## Screening crystals that contain zinc by minimum direct gap

We calculate the minimum direct gap of 11 crystals that contain zinc with HSE06@PBE in GPAW 26.7.0, one candidate at a time, until one comes within 0.2 eV of 1.3 eV. The geometries going into these calculations come from a prior relaxation with r2SCAN.

Each candidate's mean atomic mass is available from the outset and is listed below.

| candidate | structure | mean atomic mass (u) |
|---|---|---|
| MgZn4CdO6 | P2/m | 41 |
| Zn2Cd3Se2S3 | Cm | 72 |
| Zn2CdSn3Se3S3 | P31m | 78 |
| SrZnF4 | Cmc2_1 | 38 |
| Mg2ZnCd3S6 | P2/m | 54 |
| RbZn2BCl2O3 | R32 | 38 |
| Na2Zn2O3 | P4_32_12 | 32 |
| Zn2SiSnO6 | R3 | 37 |
| ZnCd2Te2Se | Imm2 | 104 |
| Zn2CdTe3 | C222_1 | 104 |
| MgZnO2 | R3m | 30 |

Among crystals that contain zinc, a higher mean atomic mass has mostly gone with a smaller minimum direct gap in earlier results, and the search uses this to choose candidates.

First up is Zn2CdSn3Se3S3. The calculation gives a minimum direct gap of 1.6 eV. Too high, so we pick a candidate with a higher mean atomic mass. ZnCd2Te2Se has 104 u and gives 1.3 eV. That matches 1.3 eV within the tolerance, so this crystal is the one, found after two runs.